At which biaxial strain in the (0001) plane does the mean nearest-neighbour distance of Ta2C (CdI2 type) reach 2.1861 Å? A deviation of 0.0010 Å is allowed. The runs use PET-OMat-S in UPET. The settings at which a calculation may be performed are restricted to -2, -1, 0, +1 and +2 %.

Start at +1 %. The result is 2.2012 Å.

So far the result was too high. It is known that stretching a crystal usually moves its atoms apart. That pointed to -1 % as the next setting. The run gave 2.1866 Å.

The value is close enough to the target. No further runs are needed.